Target band gap for YCuO2 (R-3m): scan of share of Y replaced by Bi

Which share of Y replaced by Bi gives YCuO2 (R-3m) a band gap of 0.427 eV within 0.100 eV? Runs with PBEsol in VASP 6.6.1 answer this. Of all settings, only 0, 33.3, 66.7 and 100 % can be used for runs.

The first run, at 66.7 %, gives 1.600 eV. Too high. One run does not show which way to go, so a second run at 33.3 %: 2.296 eV.

Going the other way, to 100 %, gives 0.430 eV. That matches 0.427 eV within tolerance, and the search stops here, after three runs.